Among 10 films that contain arsenic, we look for one with a surface energy of 0.618 J/m² within 0.040 J/m². PBEsol calculations in VASP handle one candidate after the other.

From earlier calculations, the mean nearest-neighbour distance of every candidate is known:

```
candidate	crystal structure	film	mean nearest-neighbour distance (Å)
Na2CdFeAs2(001)	P-4m2	7.2 Å	2.7788
Ga3As2P(10-10)	P6_3mc	10.2 Å	2.3775
Al4GaAs5(100)	Imm2	4.0 Å	2.3973
Al3GaBiAs3(11-20)	R3m	8.3 Å	2.4822
CdSnAs2(11-20)	R-3m	4.0 Å	2.5283
Al2AsP(11-20)	R3m	5.9 Å	2.3694
Al5AsP4(100)	I-4	13.1 Å	2.3520
LuZnCuAs2(11-20)	P3m1	8.1 Å	2.4890
CoAs2(010)	P2_1/c	8.7 Å	2.2660
NaLiAsPN4(100)	I-4	4.9 Å	1.7889
```

The search draws on a trend from earlier results: films that contain arsenic with a larger mean nearest-neighbour distance mostly have a lower surface energy.

Al3GaBiAs3(11-20) comes first and gives a surface energy of 0.572 J/m².

The result falls short of the target. We pick Al4GaAs5(100), with a smaller mean nearest-neighbour distance of 2.3973 Å, and obtain 0.656 J/m².

With this result inside the tolerance, the search is complete.